The question here was which of the 16 films that contain nitrogen reaches an electron affinity of 2.935 eV to within 0.100 eV. I used PBE in CP2K and calculated the candidates one after the other. Before these calculations, I had relaxed the crystal structures with PBEsol.

For each candidate, the band gap is known from earlier calculations, as shown in the following table.

\begin{tabular}{lrrr}
\hline
candidate & crystal structure & film & band gap (eV) \\
\hline
Sc5Al5In10Sb4N16(010) & – & 8 Å, Sb at the surface & 0.9 \\
In5P3N2(100) & Imm2 & 7.8 Å & 0.9 \\
TaNO(001) & C2/m & 12.8 Å & 1.7 \\
ScAlGaN3(11-20) & P3m1 & 4.8 Å & 1.4 \\
In3As2N(100) & Imm2 & 8.1 Å & 0.8 \\
YNbSN2(11-20) & P-6m2 & 7.3 Å & 0.7 \\
YAl2N3(110) & Cmc2\_1 & 15.0 Å & 2.2 \\
B2PN(11-20) & R3m & 7.2 Å & 0.2 \\
Sc2Al3InN6(10-10) & P31m & 14.8 Å & 2.1 \\
YSc2In2N5(010) & Immm & 7.0 Å & 0.8 \\
MgSiN2(11-20) & P3m1 & 9.3 Å & 1.8 \\
Li2ZrN2(10-11) & P-3m1 & 10.0 Å & 1.3 \\
Sc3InN4(010) & C2/m & 8.0 Å & 0.5 \\
Ca2VN3(001) & C2/c & 11.5 Å & 1.6 \\
YSc4AlN6(110) & – & 9 Å, Al at the surface & 0.3 \\
GaInN2(010) & Pmc2\_1 & 11.7 Å & 0.6 \\
\hline
\end{tabular}

For films that contain nitrogen, earlier results suggest that the electron affinity is mostly smaller when the band gap is larger. I used this rule to pick candidates.

1. My first calculation was for In3As2N(100), with a result of 4.246 eV.
2. This was too high, so I chose a crystal with a larger band gap next: Ca2VN3(001), whose band gap is 1.6 eV. It gave 2.907 eV.

That meets the target of 2.935 eV within the tolerance, so this is the crystal I wanted, found after two runs.